Target: work function of 4.35 eV ± 0.02 eV among 12 films that contain aluminium. Candidates are calculated one by one with r2SCAN+rVV10 in the unnamed plane-wave code.

Each candidate's mean nearest-neighbour distance is already known from earlier calculations, as listed below.

```
candidate        crystal structure                     film  mean nearest-neighbour distance (Å)
Al3Ni2(11-20)                P-3m1                    8.0 Å                                2.394
Al3NiPt(11-20)                P3m1                    6.2 Å                                2.444
Al5CoRu(100)                     –   9 Å, Ru at the surface                                2.461
Nb2Al3Cu(10-10)           P6_3/mmc                   13.3 Å                                2.600
Al6CoAg(010)                     –  12 Å, Co at the surface                                2.574
Al6NiAg(010)                     –  12 Å, Ni at the surface                                2.581
Al4CoIr2(0001)                R-3m                    6.6 Å                                2.468
Al6Co(100)                       –   9 Å, Al at the surface                                2.448
ThAl2(11-20)                P6/mmm                    8.8 Å                                2.799
ScAl2GaP4(110)              P4/mmm                   10.3 Å                                2.475
Al5CoCu(100)                     –   9 Å, Cu at the surface                                2.476
AlNi(10-10)                   R-3m                    3.9 Å                                2.369
```

The choice of candidates follows a trend seen earlier for films that contain aluminium. Those with a larger mean nearest-neighbour distance mostly have a smaller work function.

1. First candidate: Al5CoRu(100), work function 4.74 eV.
2. Above target. Next is Nb2Al3Cu(10-10), with a larger mean nearest-neighbour distance of 2.600 Å: 4.26 eV.
3. A linear estimate puts the target at a mean nearest-neighbour distance of about 2.574 Å. Al6CoAg(010) comes nearest with 2.574 Å and yields 4.35 eV.

This crystal meets the target within the tolerance. The search stops here.